### Screening crystals of space group I4_1/amd that contain oxygen by maximum zone-centre phonon frequency without LO shift

The aim was to find, among 11 crystals of space group I4_1/amd that contain oxygen, one whose maximum zone-centre phonon frequency without LO shift is 613.94 cm⁻¹ to within 20.00 cm⁻¹, calculating candidates one after another with PBEsol in VASP 6.6.1.

For each candidate the mean nearest-neighbour distance is already known from earlier calculations:

```
candidate	mean nearest-neighbour distance (Å)
SiO2	1.77
LuTaO4	1.91
LuVO4	1.79
ScNO4	1.50
TiO2	1.93
ZrSiO4	1.72
CaMoO4	1.87
BaCu2O2	1.99
HfSiO4	1.71
MgWO4	1.83
ScSbO4	1.93
```

Among crystals of space group I4_1/amd that contain oxygen, a larger mean nearest-neighbour distance has mostly gone with a lower maximum zone-centre phonon frequency without LO shift in earlier results, and this guides which candidate to try. We started with ScNO4, which gives 904.94 cm⁻¹. Since the result is too high, we chose LuVO4, whose mean nearest-neighbour distance is larger at 1.79 Å, and obtained 905.10 cm⁻¹. With LuVO4 the value moved the wrong way, so the mean nearest-neighbour distance is not the only factor at work, and we carried on with the remaining candidates. Since the result is too high, we chose BaCu2O2, whose mean nearest-neighbour distance is larger at 1.99 Å, and obtained 609.13 cm⁻¹. This is within the tolerance, so the crystal sought has been found after three runs.